Here the task is to find the pressure that brings the lattice parameter a of Pt3TeSe4S (Cm) to 12.3541 Å, with a tolerance of 0.0300 Å. The runs are done with r2SCAN+D3(BJ) in VASP. My calculations are limited to the following settings: 0, 1, 2 and 3 GPa.

At 2 GPa I obtain 11.9224 Å.
Since the value is too low and pressure usually shortens the lattice parameters, I shift to 0 GPa. The result there is 12.3417 Å.
This is close enough to the target of 12.3541 Å, and the search ends after two runs.